The aim is to find the biaxial strain in the (001) plane at which the density of HfGe2SnO8 (Cmm2) reaches 6.96 g/cm³, within 0.01 g/cm³. Calculations with PBEsol in CP2K 2026.2 are used to answer this. Only the settings 0, +0.75, +1.5 and +2.25 % were available for the runs.

At 0 %, the first calculation gives a value of 7.10 g/cm³.

At this point the result is too high. It is known that stretching a crystal usually lowers its density. This points the search toward +1.5 %, where the value is 6.96 g/cm³. The value is close enough to the target, and the search ends after two runs.